# Selection of crystals of space group Pn-3m by formation energy

Calculations with r2SCAN in VASP 6.6.1 are used to search 9 crystals of space group Pn-3m for a formation energy of -0.1160 eV/atom, within 0.0200 eV/atom. One candidate is calculated at a time. The candidates and their mean nearest-neighbour distance, as obtained in earlier calculations, are listed in the table below.

| candidate | mean nearest-neighbour distance (Å) |
|---|---|
| SiC2N4 | 1.27 |
| LiCu3O2 | 2.17 |
| Zn3Bi2 | 2.81 |
| Co2Si3Ge | 2.33 |
| Hg3Sb2 | 2.96 |
| Cd3Bi2 | 3.01 |
| Zn3P2 | 2.45 |
| GeC2N4 | 1.28 |
| Sn3P2 | 2.84 |

Among crystals of space group Pn-3m, a larger mean nearest-neighbour distance has in earlier results mostly gone with a higher formation energy. The choice of candidates is guided accordingly.

The first candidate is LiCu3O2, whose formation energy comes out as -0.4554 eV/atom. Since the result falls short of the target, the next candidate should have a larger mean nearest-neighbour distance. This is Hg3Sb2 (2.96 Å), which gives 0.2451 eV/atom. A straight line through the last two results puts the target at a mean nearest-neighbour distance of about 2.55 Å. Of the remaining candidates, Zn3P2 comes nearest (2.45 Å), and it gives -0.0706 eV/atom. A linear estimate from the last two results places the target near a mean nearest-neighbour distance of 2.38 Å. The closest remaining candidate is Co2Si3Ge, at 2.33 Å. Its result is -0.2913 eV/atom. The results to date indicate that the sought crystal would have its mean nearest-neighbour distance in the range 2.33 Å to 2.45 Å. This follows from the rule that directed the search. Of the candidates still untried, none falls within this range. The best result obtained was -0.0706 eV/atom, for Zn3P2.